Finding a match for a given band gap in crystals that contain gallium

Search among 9 crystals that contain gallium for a band gap of 2.81 eV, tolerance 0.10 eV. Method: revPBE in Quantum ESPRESSO 7.5, one candidate per run. The candidates and their volume per atom, as found in earlier calculations, are as follows.

```
candidate,structure,volume per atom (Å³)
GaInAs2,P-4m2,27.2
ScGaO3,R3c,11.1
GaRu,CsCl type,14.1
GaAlP2,P3m1,21.2
Al2GaN3,P3m1,11.2
GaBiO3,R-3c,12.3
Ga3SbAsP,P3m1,25.3
Al2Ga,I4/mmm,17.3
ScAl2GaN4,P-42m,12.0
```

For crystals that contain gallium, earlier results show a trend: those with a larger volume per atom mostly have a smaller band gap. The search uses this. The first run is on GaBiO3. It gives 2.45 eV. The result is below target. We move to a smaller volume per atom and pick ScGaO3 (11.1 Å³). Result: 3.61 eV. A linear estimate puts the target at about 11.9 Å³ in volume per atom. The nearest candidate left is ScAl2GaN4, with 12.0 Å³. Result: 2.85 eV. The target was 2.81 eV. This crystal meets it, so the search stops.